The question is which of 10 crystals of space group Cm has a maximum zone-centre phonon frequency without LO shift of 332 cm⁻¹, within 10 cm⁻¹. To answer it, the maximum zone-centre phonon frequency without LO shift is calculated with MACE-MPA-0 in MACE, one candidate after the other.

Earlier calculations give the bulk modulus for every candidate, as shown in the table.

```
candidate   bulk modulus (GPa)
Mg2ZnCdS4                56.66
HfTi2O5                 105.30
HfTiV2O8                136.24
LuGa2InO6               121.69
TaSi3Ge2C2              109.52
Si3Ge3Sn2                64.93
Al4GaAs5                 80.96
AlGa4BP6                 81.72
Mg3Zn2CuO6              120.61
Al3In2As4P               69.90
```

Earlier results indicate that, for crystals of space group Cm, the maximum zone-centre phonon frequency without LO shift is mostly higher where the bulk modulus is higher. The choice of candidates follows this pattern.

1. We start with Mg3Zn2CuO6, which gives 549 cm⁻¹.
2. The result lies above the target. The next candidate therefore has a lower bulk modulus: AlGa4BP6, at 81.72 GPa, which gives 501 cm⁻¹.
3. To bring the value down, the search moves to a lower bulk modulus. With 56.66 GPa, Mg2ZnCdS4 is chosen, and it gives 333 cm⁻¹.

With this result, the search has found its crystal after three runs.